## Which of the crystals that contain lutetium meets a target volume per atom

The task is to find which of 15 crystals that contain lutetium has a volume per atom of 22.28 Å³, to within 0.40 Å³. Calculations with PET-MAD-S 1.6 in UPET give the volume per atom of one candidate at a time.

The table below lists the mean atomic mass of each candidate, which is already known.

```
candidate          mean atomic mass (u)
LuS (rock salt)                     104
LuYP4C4 (P4/m)                       44
LuCuHgAs2 (P3m1)                    118
LuZnCuAs2 (P3m1)                     91
LaLuY2N3F3 (Pm)                      59
LuNi2Si2 (I4/mmm)                    70
LuAuSeS (I4_1md)                    121
LuZrNbAl (Pmm2)                      97
CsLuF4 (R-3m)                        64
Lu3InN4 (C2/m)                       87
LuBO3 (R-3c)                         47
LuGaN2 (P4/mmm)                      68
Lu6InAu (Pm-3)                      170
LuTaO4 (C2/c)                        70
LuAlNiRe (F-43m)                    112
```

Earlier results indicate that, within crystals that contain lutetium, the volume per atom is mostly larger where the mean atomic mass is higher. This trend guides the selection.

A calculation for Lu6InAu, the first candidate, yields 24.75 Å³. Too high, so we pick a crystal with a lower mean atomic mass. The choice is LuAuSeS, at 121 u, which gives 22.44 Å³. This meets the target of 22.28 Å³, so this crystal is the one sought.